# Biaxial strain in the (001) plane and the in-plane stress of CdO (rock salt)

We seek the biaxial strain in the (001) plane at which CdO (rock salt) has an in-plane stress of 2.943 GPa, within 0.400 GPa. The answer comes from r2SCAN calculations in VASP 6.6.1. Only the settings -1.6, -0.8, +0.8 and +1.6 % are available for runs.

The search begins at +0.8 %, with a result of 1.696 GPa. A value that is too low calls for a change of setting. Since more stretching needs more tensile stress, the change went toward +1.6 %. This gave 3.190 GPa. This is within the tolerance, and the search ends.